### Maximum zone-centre vibration frequency of ScInN2 (P3m1) as a function of share of In replaced by Ga

Calculations with the unnamed plane-wave code at the PBEsol level are used to find the share of In replaced by Ga at which ScInN2 (P3m1) has a maximum zone-centre vibration frequency of 626.10 cm⁻¹ ± 3.00 cm⁻¹. The permitted settings are 0, 33.3, 66.7 and 100 %. No other values can be requested.

A first calculation at 33.3 % gives 655.71 cm⁻¹. Too high. To find the direction, the next run is made at 100 %, giving 694.76 cm⁻¹. The previous change increased the deviation. A run at 0 %, in the opposite direction, gives 626.56 cm⁻¹. The result matches 626.10 cm⁻¹ within the tolerance. The search ends after three runs.